### Finding a crystal with a given maximum zone-centre phonon frequency without LO shift among crystals of space group Cm

Using PET-MAD-S 1.6 in UPET, I calculate the maximum zone-centre phonon frequency without LO shift of 11 crystals of space group Cm one at a time until one reaches 267 cm⁻¹ within 10 cm⁻¹. I list below the known bulk modulus of the candidates, as obtained in earlier calculations.

```
candidate   bulk modulus (GPa)
Mg2ZnCdTe4                38.4
Si9Ge                     85.6
Ta2Nb2AsP3               168.7
TaNbCN                   255.5
TaNb3As2N2               208.8
In8AsN7                  119.9
LaAl2GaSb4                42.5
AlIn4P5                   67.2
VW2CN2                   303.9
Zn4HgSe2S3                64.1
Si11Pb                    78.1
```

In earlier results for crystals of space group Cm, the maximum zone-centre phonon frequency without LO shift was mostly higher when the bulk modulus was higher. This guides the search.

For AlIn4P5, the first candidate, the maximum zone-centre phonon frequency without LO shift comes out as 409 cm⁻¹.

That is too high, so I take a crystal with a lower bulk modulus next: LaAl2GaSb4, whose bulk modulus is 42.5 GPa. It gives 307 cm⁻¹.

The result is above the target. Next is Mg2ZnCdTe4, with a lower bulk modulus of 38.4 GPa, which gives 274 cm⁻¹.

This is the crystal I was looking for, so the search ends here.